**Target density for SrTl (CsCl type): search over biaxial strain in the (001) plane**

Calculations with PBEsol in VASP 6.6.1 are used to determine the biaxial strain in the (001) plane at which the density of SrTl (CsCl type) equals 7.337 g/cm³, within 0.020 g/cm³. Calculations are available only at the following settings: -1.2, 0, +1.2 and +2.4 %.

A first calculation at 0 % gives 7.441 g/cm³. It is known that stretching a crystal usually lowers its density. As the value was too high, the search moved to +2.4 %, and the result was 7.221 g/cm³. A straight line through the last two runs reaches the target at about +1.1 %. The nearest available setting is +1.2 %, which gives 7.326 g/cm³. This is within the tolerance, and the search was stopped after three runs.

For reference, the runs are tabulated below in the order in which they were made.

| strain (%) | density (g/cm³) |
|---|---|
| 0 | 7.441 |
| 2.4 | 7.221 |
| 1.2 | 7.326 |